Among 10 crystals of three elements, which one comes to a minimum direct gap of 10.3 eV, within 0.2 eV? To find out, DSH calculations are run in VASP, one crystal at a time. Structural relaxation was done first, with r2SCAN, and the calculations here were run on the resulting structures.

For every candidate the mean atomic mass is known in advance. It is given in the table below.

<table>
<tr><th>candidate</th><th>mean atomic mass (u)</th></tr>
<tr><td>AlAgO2 (P6_3/mmc)</td><td>41.7</td></tr>
<tr><td>Rb3TeF (Pm-3m)</td><td>80.6</td></tr>
<tr><td>ZnSnN2 (R-3m)</td><td>53.0</td></tr>
<tr><td>CaSO4 (Cmcm)</td><td>22.7</td></tr>
<tr><td>K3TeF (Pm-3m)</td><td>52.8</td></tr>
<tr><td>HfSiO4 (I4_1/amd)</td><td>45.1</td></tr>
<tr><td>ZnCN2 (R-3m)</td><td>26.4</td></tr>
<tr><td>Rb2SeCl6 (Fm-3m)</td><td>51.4</td></tr>
<tr><td>Rb2SnCl6 (Fm-3m)</td><td>55.8</td></tr>
<tr><td>CdSO4 (Cmcm)</td><td>34.7</td></tr>
</table>

For crystals of three elements, earlier results suggest that mean atomic mass and minimum direct gap move in opposite directions: a higher mean atomic mass usually means a smaller minimum direct gap. This is how the candidates are chosen.

We start with K3TeF. Its minimum direct gap comes out as 4.3 eV. That is below the target, so the next candidate has a lower mean atomic mass: CaSO4, at 22.7 u. It gives 10.2 eV. This crystal is the one that was looked for, so the search stops here.